Candidates for a target volume per atom among crystals that contain germanium

The search covers 12 crystals that contain germanium. Target: a volume per atom of 24.2 Å³, tolerance 0.5 Å³. Each candidate is calculated separately with r2SCAN in the unnamed code.

Known mean atomic mass for all candidates:

```
candidate,structure,mean atomic mass (u)
Si3Ge2C,Cm,40.3
TiGe3N4O2,P1,35.4
Ge7Sn,P-43m,78.4
ZrTiGe2,R-3m,71.1
Ni6Pt2Si7Ge,Pm,63.2
VCo2Ge2,I4/mmm,62.8
TiGe3O8,Immm,32.8
YGe3,Cmcm,76.7
Si7Ge,Cm,33.7
SrGe2PbO6,P4/mmm,53.6
Mg2Ge2Sb3P,C2,73.8
V3GeN,Cmcm,47.9
```

The choice of candidate follows a trend seen in earlier results for crystals that contain germanium. There, a higher mean atomic mass mostly comes with a larger volume per atom.

Starting with TiGe3O8, the calculated volume per atom is 9.6 Å³. The result is below the target, so the next candidate has a higher mean atomic mass: YGe3, at 76.7 u. It gives 20.7 Å³. To raise the value, a crystal with a higher mean atomic mass is taken: Ge7Sn, at 78.4 u. Its result is 24.3 Å³. The target of 24.2 Å³ is met by this crystal, and the search stops here.